The task is to identify which of 11 crystals of space group R3m that contain selenium has an elastic constant C33 within 2.00 GPa of 63.50 GPa, calculating the elastic constant C33 with PET-OMAD-S+D3(BJ) in UPET for one candidate at a time.

Values of formation energy from earlier calculations are available for all candidates and are shown in the following table.

```
candidate	formation energy (eV/atom)
InAs3Se3S3	-0.262
Zn5Te2Se2S	-0.498
BiSbSe3	-0.317
Sb2TeSeS	-0.200
Mo2TeSe2S	-0.654
BiSb3Te2Se4	-0.249
Bi2TeSeS	-0.328
Be3CdSe3S	-0.703
Al2TeSe	-0.376
Cd5Te2Se2S	-0.407
Zn4CdTe2Se3	-0.428
```

Within crystals of space group R3m that contain selenium, earlier results link a higher formation energy to a lower elastic constant C33 in most cases. Candidates are chosen with this in mind.

We start with BiSbSe3: 69.60 GPa. That is too high, so a crystal with a higher formation energy comes next: BiSb3Te2Se4, with a formation energy of −0.249 eV/atom. It gives 63.02 GPa. This value matches the target of 63.50 GPa within the tolerance, so the search ends with this crystal.